Which biaxial strain in the (100) plane gives TaVO5 (P2_1/m) the wanted strain normal to the plane

Question: at which biaxial strain in the (100) plane does the strain normal to the plane of TaVO5 (P2_1/m) reach -0.660 %, within 0.200 %? Calculations with PBE in VASP answer it. Runs are available only at -2, -1, +1 and +2 %.

At -1 %, the first run gives 0.964 %.
The value so far is too high. Since a crystal that is stretched in a plane usually gets thinner across it, the next setting is +2 %. It gives -1.345 %.
A straight line through the last two runs reaches the target at about +1.1 %. The nearest setting available is +1 %. It gives -0.760 %.
This meets the target of -0.660 %. No further runs.